Among 13 films with (010) faces, I looked for one with a net spin moment per atom of 0.45 μB, within 0.06 μB, calculating one at a time with PBEsol in the unnamed code.

I have listed the density of states near the Fermi level for every candidate below, as known from earlier calculations.

```
candidate	crystal structure	film	DOS within 0.2 eV of the Fermi level (states/eV per atom)
Ba3IrO6(010)	–	12 Å, O at the surface	0.32
ScMnNi2P2(010)	Pmc2_1	6.9 Å	0.65
Al6CoNiRu4(010)	Cmmm	6.2 Å	0.75
Mn2CoNiP2(010)	P2_1/m	3.4 Å	0.71
Al5FeCu4(010)	C2/m	8.0 Å	0.53
FeNiB(010)	Ima2	7.5 Å	0.80
Nb2VWO8(010)	Cmm2	3.4 Å	0.36
CoCuAg2(010)	C2/m	6.7 Å	0.83
FeCoNi(010)	Imm2	5.3 Å	1.24
FeCo(010)	Imma	7.9 Å	0.88
Mn2CrFeAs4(010)	–	12 Å, Fe at the surface	0.71
Fe2Sb3As(010)	–	13 Å, As at the surface	0.63
NiCu2Pt(010)	Cm	4.0 Å	0.93
```

Earlier results for films with (010) faces show that those with a higher density of states near the Fermi level mostly have a larger net spin moment per atom as well, so I used that to guide the choice. I started with Mn2CrFeAs4(010), which gave 0.87 μB. Too high, so I picked Al5FeCu4(010), whose density of states near the Fermi level of 0.53 states/eV per atom is lower. Its result was 0.15 μB. A linear estimate from the last two results gives a density of states near the Fermi level of about 0.60 states/eV per atom. The nearest candidate still left was Fe2Sb3As(010) (0.63 states/eV per atom), which gave 0.19 μB. The value was below the target. Going to a higher density of states near the Fermi level meant ScMnNi2P2(010), at 0.65 states/eV per atom, which gave 0.45 μB. That matches the target of 0.45 μB, so the search among the crystals ended here after four runs.